This search looks among 13 crystals with the half-Heusler structure for one whose lattice parameter a equals 6.1102 Å, within 0.0400 Å. Candidates are calculated one after the other with MACE-MPA-0 in MACE 0.3.16. The mean atomic mass of each candidate is already known and is listed below.

```json
[
  {"candidate": "NiSnC", "mean atomic mass (u)": 63.14},
  {"candidate": "HfWSi", "mean atomic mass (u)": 130.14},
  {"candidate": "TiCuMo", "mean atomic mass (u)": 69.12},
  {"candidate": "InNiSb", "mean atomic mass (u)": 98.42},
  {"candidate": "VNiSi", "mean atomic mass (u)": 45.91},
  {"candidate": "AlGaC", "mean atomic mass (u)": 36.24},
  {"candidate": "NbCoPb", "mean atomic mass (u)": 119.68},
  {"candidate": "NiPbC", "mean atomic mass (u)": 92.63},
  {"candidate": "NiSiC", "mean atomic mass (u)": 32.93},
  {"candidate": "CeSeO", "mean atomic mass (u)": 78.36},
  {"candidate": "TiRuSb", "mean atomic mass (u)": 90.23},
  {"candidate": "ZrSO", "mean atomic mass (u)": 46.43},
  {"candidate": "NiGeC", "mean atomic mass (u)": 47.78}
]
```

In earlier results for crystals with the half-Heusler structure, the lattice parameter a mostly rises with the mean atomic mass, so that a higher mean atomic mass goes with a larger lattice parameter a. The candidates are chosen accordingly.

The search begins with NiSnC, which gives 5.5450 Å.

The result is below the target. The search therefore moves to a crystal with a higher mean atomic mass, InNiSb (98.42 u), which gives 6.3041 Å.

From the last two points, a straight line predicts a mean atomic mass of roughly 89.41 u. The nearest remaining crystal is TiRuSb, with 90.23 u. It yields 6.1312 Å.

That meets the target of 6.1102 Å within the tolerance, and the search stops after three runs.